The search concerned TiTa (P3m1): at which pressure would its lattice parameter a be 2.872 Å, within 0.002 Å? It was carried out with PBEsol in GPAW. Calculations could be performed at 0, 1.5, 3 and 6 GPa, and at these settings alone.

Starting at 0 GPa, the calculation gave 2.888 Å. The current result was too high. As pressure usually shortens the lattice parameters, the setting was moved to 3 GPa, where the value came out at 2.872 Å. This result met the target of 2.872 Å within the tolerance, which ended the search after two runs.